Objective: find the biaxial strain in the (100) plane at which the density of Al4CuRu (Cmmm) reaches 5.38 g/cm³ within 0.01 g/cm³. Each run is a SevenNet-l3i5 calculation in SevenNet. Runs are available only at the following settings: -1.5, -1, -0.5 and 0 %.

The initial calculation at -0.5 % yields 5.35 g/cm³.

The current result is too low. It is known that stretching a crystal usually lowers its density. Accordingly, -1 % is chosen next. Result: 5.38 g/cm³. At -1 %, with 5.38 g/cm³, the condition is fulfilled, and the search ends after two runs.